## Matching a given Debye temperature among crystals that contain oxygen

Calculations with CHGNet 0.3.0 in the chgnet package are used to identify, among 12 crystals that contain oxygen, a crystal with a Debye temperature of 432 K, within 10 K. Candidates are taken one at a time.

For each candidate, the volume per atom has been determined in earlier calculations:

```
candidate   structure  volume per atom (Å³)
Mg3CdO4         Pm-3m                10.972
CsGaRu2O6      P4/mmm                13.457
Mg3ZnO4         Pm-3m                 9.776
VSn3O8           Immm                12.005
TiNiO3            R-3                10.377
Al2O3            R-3c                 8.767
K2La2V3O10     I4/mmm                13.324
ReMoN2O2           Pc                10.676
Sr3PbO          Pm-3m                28.423
La2TiNiO6      P4/mmm                12.205
MgZnMo2O8          P2                11.427
Ba2TaFeO6      P4/mmm                13.905
```

Among crystals that contain oxygen, earlier calculations indicate that those with a larger volume per atom generally have a lower Debye temperature, and the selection was made on this basis.

Starting with Ba2TaFeO6, the calculated value is 415 K.

The result lies below the target, so CsGaRu2O6, whose volume per atom is smaller at 13.457 Å³, is calculated next. It yields 434 K.

Its value lies within the tolerance, and it is thus the crystal sought.